My goal was a density of 6.913 g/cm³ for Cd2PbF6 (I4/mmm), within 0.020 g/cm³, by adjusting the biaxial strain in the (001) plane. I did the calculations in UPET 0.3.1 at the PET-MAD-S 1.6 level. Any run I do has to be at one of -1.5, 0, +1.5 and +3 %, as no other settings are possible.

I started at 0 % and got 7.037 g/cm³. The last result was too high, and since stretching a crystal usually lowers its density, +1.5 % was the sensible next setting. That run gave 6.910 g/cm³. Close enough to the target, so I stopped here. From an interpolation between the runs, I'd put the point of exactly 6.913 g/cm³ at roughly +1.46 %.